The number of layers at which ZrSeS (P3m1) reaches a given minimum direct gap

The runs below search for the number of layers that gives ZrSeS (P3m1) a minimum direct gap of 1.15 eV, allowing 0.01 eV either way. They were done with LDA in GPAW 26.7.0. Before these calculations, all structures were relaxed with a different method, PBE+D3(BJ). The data set contains runs for 1, 2, 3 and 5 layers, and for no other settings.

At 2 layers, the first calculation gives 1.09 eV. Too low so far. A second point is needed to find the direction, and the run at 3 layers gives 1.05 eV. The direction was wrong, so the next setting is 1 layer, on the opposite side. The result is 1.15 eV. This meets the target of 1.15 eV within the tolerance. The search took three runs in total.